For CaF2 (fluorite), the pressure that gives an effective hole mass of 1.823 mₑ, within 0.004 mₑ, is sought with PBEsol calculations in SIESTA 5.4.2. The search is limited to runs at 0, 2, 4 and 8 GPa.

A first calculation at 8 GPa yields 1.786 mₑ. The first run used the extreme setting and gave a value that is too low, so only settings on one side remain. The next is 2 GPa, which gives 1.843 mₑ. A linear estimate from the last two runs puts the target near 4.1 GPa. The closest setting, 4 GPa, yields 1.820 mₑ. That meets the target of 1.823 mₑ within tolerance. The search stops here, after three runs.